Finding the biaxial strain in the (001) plane that gives NiCu2SnS4 (I-4) a target volume per atom

At which biaxial strain in the (001) plane does the volume per atom of NiCu2SnS4 (I-4) reach 18.31 Å³, within 0.01 Å³? We answer this with PBEsol calculations in VASP. Runs are possible only at -2.25, -1.5, -0.75 and 0 %.

We start at 0 %. The result is 18.40 Å³. So far the value is too high. We know that stretching a crystal usually gives it more volume. The search therefore moves to −0.75 % and obtains 18.31 Å³. This is within the tolerance, so the search ends.